Screening of crystals that contain hydrogen for a target formation energy

Of 10 crystals that contain hydrogen, one is sought whose formation energy comes to -1.989 eV/atom, within 0.080 eV/atom. Each candidate is calculated in turn with PBE in VASP 6.6.1. The following table lists the mean nearest-neighbour distance for every candidate, taken from earlier calculations.

```
candidate  structure  mean nearest-neighbour distance (Å)
K2LiFeH6      P4/mmm                               1.9438
SiTeH2        P4/mmm                               1.9655
Zr2Hf2H7O         Pm                               2.0741
NaZnP2HO7        P-1                               1.5614
ZrHfH4          C2/m                               2.0482
Sr2FeH6        Fm-3m                               1.8466
ZrCo2H4       I4_1/a                               1.7083
MoPbH2O6         R-3                               1.5673
LaH3O3        P6_3/m                               1.2020
ScHO2           Pnma                               1.4607
```

Among crystals that contain hydrogen, a larger mean nearest-neighbour distance has mostly gone with a higher formation energy in earlier results, and the search uses this as a guide.

The first candidate is Zr2Hf2H7O, with a formation energy of -0.847 eV/atom.

The result is too high. A crystal with a smaller mean nearest-neighbour distance follows, ZrCo2H4 at 1.7083 Å, and gives -0.206 eV/atom.

This goes against the rule of thumb: the value for ZrCo2H4 lies further from the target. Other factors besides the mean nearest-neighbour distance play a part. Since the value lies above the target, LaH3O3 is chosen next for its smaller mean nearest-neighbour distance of 1.2020 Å. It yields -1.951 eV/atom.

This is the crystal that was looked for, and the search stops here.